### In search of the right strain along [110] under uniaxial stress: the density of Ba2ZrTiO6 (P4/mmm)

For Ba2ZrTiO6 (P4/mmm), I searched for the strain along [110] under uniaxial stress that sets its density to 6.075 g/cm³, within 0.005 g/cm³, using rigid-ion Morse in LAMMPS. Only the following settings could be computed: -1.2, 0, +1.2 and +2.4 %.

The first calculation, at 0 %, comes out at 6.111 g/cm³.

So far the value was too high. It is well established that stretching a crystal usually lowers its density, so the next setting to try was +2.4 %, and it gave 6.038 g/cm³.

By a straight line through the last two points, the target should lie around +1.2 %. At +1.2 %, the nearest setting, the result is 6.075 g/cm³.

This falls within the tolerance, and I stopped there.